The task in this entry is to find, among 12 crystals that contain oxygen, one whose mean nearest-neighbour distance is 2.2653 Å within 0.0200 Å. Each candidate is calculated separately with PBE+D3(BJ) in Quantum ESPRESSO. The mean atomic mass of each candidate is already known and is listed below.

```
candidate  structure  mean atomic mass (u)
ZnSn3O4         Pmm2                  60.7
SiO2          P3_221                  20.0
SrO2          I4/mmm                  39.9
AuO2        fluorite                  76.3
AuBiO2          P4mm                 109.5
AuO2          rutile                  76.3
Mg3ZnO4        Pm-3m                  25.3
CdSn5O6         Pmm2                  66.8
Zn3Cu3S5O       P3m1                  46.9
SnPbO2        P4/nmm                  89.5
TlHg3O2         Pmma                 139.7
ZnO         P4_2/mnm                  40.7
```

The choice is guided by a trend seen earlier for crystals that contain oxygen. Where the mean atomic mass is higher, the mean nearest-neighbour distance is mostly larger as well.

1. I start with Mg3ZnO4 and obtain 2.1172 Å.
2. The result stays under the target, so the next candidate should have a higher mean atomic mass. For Zn3Cu3S5O, with 46.9 u, I get 2.1396 Å.
3. Since the result lies below the target, I choose a candidate with a higher mean atomic mass. It is CdSn5O6 (66.8 u), and the result is 2.1925 Å.
4. A straight line through the last two results puts the target at a mean atomic mass of about 94.2 u. Of the candidates left, SnPbO2 comes nearest with 89.5 u, and it gives 2.2751 Å.

So this is the crystal the search was meant to find.